# Solution: choosing one of the crystals that contain indium by its formation energy

Here I look among 15 crystals that contain indium for one with a formation energy of -0.71 eV/atom within 0.08 eV/atom, calculating each candidate in turn with SevenNet-l3i5+D3(BJ) in SevenNet 0.13.0.

I start from the mean nearest-neighbour distances found in earlier calculations, listed here for each candidate.

```
candidate       structure  mean nearest-neighbour distance (Å)
YSc2In2N5             R3m                                 2.31
Ga3InS4              P3m1                                 2.39
AlIn3Sb2P2            R3m                                 2.61
ScInO3                R3m                                 2.09
AlInS3                 Cm                                 2.37
Al5In3Sb4As4           Cm                                 2.54
GaIn4Sb5              I-4                                 2.74
Zn3In2S6             P3m1                                 2.38
Ga3In5Te3Se5           Cm                                 2.61
Al2GaInSbAs3           Cm                                 2.51
AlGaIn6N8              Pm                                 2.06
InAs          zinc blende                                 2.65
AlGa2InO6              Cm                                 1.89
Sc3AlInN5              Cm                                 2.16
InSb             wurtzite                                 2.83
```

Earlier results for crystals that contain indium show that those with a larger mean nearest-neighbour distance mostly have a higher formation energy. I use this to choose the next candidate. My first choice is AlIn3Sb2P2, which gives -0.09 eV/atom. The result is above the target. Next I try Ga3InS4, whose mean nearest-neighbour distance is smaller (2.39 Å), and obtain -0.67 eV/atom. This crystal is the answer, and I need no further candidates.